# Matching a required density within crystals of three elements

Among 9 crystals of three elements, a density of 11.8 g/cm³, within 0.5 g/cm³, is sought. Each candidate is calculated in turn with r2SCAN in VASP. Known mean atomic mass of the candidates:

\begin{tabular}{lrr}
\hline
candidate & structure & mean atomic mass (u) \\
\hline
Mg4HgTe5 & I-4 & 94 \\
Li2As2C & I4/mmm & 35 \\
TaNbW4 & Cmmm & 168 \\
Hg2SeS & P4/mmm & 128 \\
MoPbO3 & cubic perovskite & 70 \\
TaReW2 & F-43m & 184 \\
CaCdAu2 & Heusler & 137 \\
Fe3SO6 & R3 & 30 \\
MgCu2S2 & I4/mmm & 43 \\
\hline
\end{tabular}

For crystals of three elements, earlier results link a higher mean atomic mass to a higher density in most cases. The choice follows this rule.

The search starts with Li2As2C, which gives 2.2 g/cm³. The value falls short of the target, so the next candidate has a higher mean atomic mass. Hg2SeS, at 128 u, gives 9.5 g/cm³. Following a linear estimate, the target should lie at a mean atomic mass of about 157 u. No remaining crystal is closer to this than TaNbW4, at 168 u. Its result is 16.9 g/cm³. Drawing a straight line through the two most recent results points to a mean atomic mass of roughly 140 u. Among the candidates left, CaCdAu2 lies closest, at 137 u, and its calculation returned 10.7 g/cm³. The search found no match. By the results and the search rule, the wanted crystal should have a mean atomic mass from 137 u to 168 u, and no untried candidate lies in that range. The closest result was 10.7 g/cm³, for CaCdAu2.